# Finding the share of As replaced by Bi at which AlAs (zinc blende) has the desired gap between filled and empty levels

For AlAs (zinc blende), the share of As replaced by Bi is sought at which the gap between filled and empty levels equals 1.2 eV to within 0.1 eV. The calculations use mBEEF in VASP 6.6.1. Runs may be made at 0, 3.7, 6.25 and 12.5 %. No other settings are possible.

At 6.25 %, the first calculation yields 1.7 eV.

The result exceeds the target. To find which way to go, a further run is made at 3.7 %, which gives 1.9 eV.

From a straight line through the last two points, about 12.6 % is expected to meet the target. The nearest setting is 12.5 %, and it gives 1.2 eV.

This is within the tolerance, and the search ends here.